Goal for Si13Ge3 (Pm): find the biaxial strain in the (001) plane that gives a strain normal to the plane of -0.34 %, to within 0.08 %. Runs are done in LAMMPS at the Tersoff level. The available settings are -1.5, -0.75, +0.75 and +1.5 %, and no others can be run.

The first setting tried is +1.5 %, which gives -0.73 %. Current value too low. As a crystal that is stretched in a plane usually gets thinner across it, -0.75 % is the setting to try now. It gives 0.39 %.

Drawing a straight line through the two latest results points to roughly +0.72 %. At +0.75 %, the nearest setting, the value is -0.38 %. That is within the tolerance of the target, so the search stops here.